Sought: which of 9 crystals that contain germanium has an effective hole mass of 1.252 mₑ, within 0.040 mₑ. The effective hole mass is calculated with vdW-DF-cx in SIESTA 5.4.2, one candidate at a time.

Earlier calculations give the following values of band gap for the candidates.

```
candidate	structure	band gap (eV)
GeSnS2	Cmc2_1	0.63
MgGeO2	Cmc2_1	1.69
SrMgGe	half-Heusler	0.86
GeBi4Te7	P-3m1	0.43
Zn4Si2GeSnN8	P1	1.94
GeSnO2	Cmc2_1	1.33
HfNiGe	half-Heusler	0.63
SiGeO4	Cmmm	2.46
MgCdGe2P4	I-4	1.16
```

Earlier results for crystals that contain germanium show that those with a larger band gap mostly have a larger effective hole mass. This was used to guide the choice.

The first candidate is GeBi4Te7, with an effective hole mass of 0.072 mₑ.

Too low. Next comes Zn4Si2GeSnN8, whose band gap is larger (1.94 eV). Result: 0.628 mₑ.

Since the last value falls short of the target, a candidate with a larger band gap is chosen. SiGeO4 (2.46 eV) gives 1.272 mₑ.

This crystal matches the target, so the search is stopped. Total: three runs.